This section determines the pressure that gives HfSnSO2 (P4/mmm) a volume per atom of 17.317 Å³, within 0.040 Å³, from PBE calculations in GPAW 26.7.0. The available settings are limited to 0, 2, 4 and 6 GPa.

The search begins at 0 GPa, which gives 17.615 Å³.

So far the result is too high. From physics, pressure lowers the volume per atom. This points to 2 GPa, and the run gives 17.314 Å³.

This value is within the tolerance, which ends the search.